**Volume per atom of PtIrSiGe (Pm) as a function of biaxial strain in the (010) plane**

The task is to find the biaxial strain in the (010) plane at which PtIrSiGe (Pm) has a volume per atom of 15.559 Å³, within 0.020 Å³. The runs use PBE in VASP. Only the following settings are available: -1, -0.5, 0, +0.5 and +1 %.

Start at 0 %. Result: 15.629 Å³.
Because stretching a crystal usually gives it more volume and the current value is too high, the next setting to try is −0.5 %. This yields 15.551 Å³.
That meets the tolerance, and the search stops after two runs.